**Screening crystals of space group R-3m for a target maximum zone-centre phonon frequency without LO shift**

This search looks among 12 crystals of space group R-3m for one with a maximum zone-centre phonon frequency without LO shift of 385 cm⁻¹, within 20 cm⁻¹. Candidates are calculated one by one with PET-OMat-S in UPET. The bulk modulus of every candidate is known from earlier calculations. We list them below.

| candidate | bulk modulus (GPa) |
|---|---|
| SrZrBi2 | 46.30 |
| NiCu4 | 155.09 |
| TiCr4C5 | 267.38 |
| Cd4SnSe5 | 55.64 |
| Al2Cu3Ru3 | 183.18 |
| CsK3Cl4 | 14.73 |
| SiC5N8 | 249.75 |
| Li2GaNi3 | 95.56 |
| Ta2NiRuSi2 | 159.76 |
| Co2Ni2Ag | 162.87 |
| EuMnO2 | 110.04 |
| Y4MgScOs2 | 78.20 |

We choose candidates using a trend in earlier results for crystals of space group R-3m. In these, the maximum zone-centre phonon frequency without LO shift is mostly higher when the bulk modulus is higher.

For Y4MgScOs2, the first candidate, the calculated maximum zone-centre phonon frequency without LO shift is 253 cm⁻¹.

Since the value is too low, we move to a higher bulk modulus. The candidate is EuMnO2 (110.04 GPa), which gives 395 cm⁻¹.

The result is close enough to the target of 385 cm⁻¹. This crystal is the answer, found after two runs.